We search among 10 films that contain bismuth for a crystal with an ionisation energy of 7.326 eV, within 0.100 eV. We calculate the ionisation energy for one candidate at a time with PBE in Quantum ESPRESSO. Earlier calculations give the following values of mean nearest-neighbour distance for the candidates.

| candidate | crystal structure | film | mean nearest-neighbour distance (Å) |
|---|---|---|---|
| AlInBi2(11-20) | R-3m | 4.3 Å | 2.8308 |
| Ga2BiP(11-20) | R3m | 6.3 Å | 2.4851 |
| Ba2TaBiO6(010) | C2/m | 12.2 Å | 2.1403 |
| NaLi2Bi(0001) | – | 8 Å, Na at the surface | 2.8637 |
| In2BiSb(11-20) | R3m | 4.8 Å | 2.8665 |
| GaBiO3(001) | C2/m | 6.9 Å | 2.0538 |
| BaLaBi(010) | Imm2 | 5.2 Å | 3.4081 |
| LiBiO3(11-20) | R-3c | 10.9 Å | 1.9697 |
| Li3Bi(0001) | – | 8 Å, Li at the surface | 2.7284 |
| Bi2Sb2Te3Se3(010) | Cm | 6.3 Å | 2.7425 |

The choice of candidates follows a trend seen in earlier results for films that contain bismuth. In these, a larger mean nearest-neighbour distance usually comes with a lower ionisation energy.

Our first calculation, for Bi2Sb2Te3Se3(010), gives 4.898 eV. This is too low, so we turn to a crystal with a smaller mean nearest-neighbour distance: GaBiO3(001), with a mean nearest-neighbour distance of 2.0538 Å, gives 5.324 eV. The result lies below the target, which points to LiBiO3(11-20) with its smaller mean nearest-neighbour distance of 1.9697 Å. It yields 7.308 eV. The value matches the target of 7.326 eV within the tolerance, so this crystal ends the search after three runs.